### Identification of a crystal with a given energy above the bulk among sheets that contain oxygen

It was to be determined which of 11 sheets that contain oxygen has an energy above the bulk of 0.480 J/m² within 0.010 J/m². Candidates were calculated one after the other using VASP 6.6.1 at the rev-vdW-DF2 level.

The candidates are listed below together with their layer spacing, taken from earlier calculations.

```
candidate,form,layer spacing (Å)
CdH2O2,3 layers,4.6290
ReWO6,2 layers,7.1487
CuO2,4 layers,4.0040
GePbO2,2 layers,5.6572
TiGeO3,2 layers,6.5631
GeO,3 layers,4.4269
TiClO,2 layers,7.5779
PbO,5 layers,5.1658
WBr2O2,2 layers,8.5643
V2Sn3O8,2 layers,6.7043
CoH2O2,3 layers,4.6235
```

Among sheets that contain oxygen, a larger layer spacing has mostly been found together with a lower energy above the bulk in earlier results. The choice of the next candidate is guided by this. The first candidate was GeO, for which an energy above the bulk of 0.499 J/m² was obtained. The value exceeds the target. Accordingly, CoH2O2, whose layer spacing is larger at 4.6235 Å, was calculated next and yielded 0.547 J/m². Against expectation, the value for CoH2O2 lies further from the target. Evidently the layer spacing does not determine the outcome alone. The search was continued. A result above the target was obtained, so PbO was selected, having a larger layer spacing of 5.1658 Å. The calculation gave 0.289 J/m². A linear estimate from the last two results placed the target at a layer spacing of about 4.7643 Å. The nearest candidate left was CdH2O2 (4.6290 Å), which gave 0.484 J/m². This crystal is therefore the one that was sought, and the search is ended.